## On the minimum direct gap of crystals that contain indium and the search for a target value

A crystal with a minimum direct gap of 3.3 eV within 0.1 eV is sought among 10 crystals that contain indium. The calculations, performed one candidate at a time, employ LAK in VASP. Earlier calculations provide the volume per atom for every candidate, as summarised in the following table.

```
candidate   structure  volume per atom (Å³)
InAlN2         P4/mmm                  10.9
Al3Ga2InN6       P31m                  11.8
InBSbP           P3m1                  22.8
GaInP2           P3m1                  23.8
InAlN2           R-3m                  10.6
Ga4InP5         I-4m2                  22.1
AlInO3            R3c                  10.4
GaIn3N4         P-4m2                  15.0
InAlN2         Pmc2_1                  13.1
ScInO3           P3m1                  12.1
```

Within crystals that contain indium, a larger volume per atom has mostly been found together with a smaller minimum direct gap in previous results, and this observation informs which candidate is examined next. Calculation of the minimum direct gap of GaIn3N4, the first candidate, gives 0.4 eV. With the result too low, AlInO3 is selected for its smaller volume per atom (10.4 Å³). Its calculated value is 3.2 eV. This identifies the crystal sought, and no further candidates need to be examined.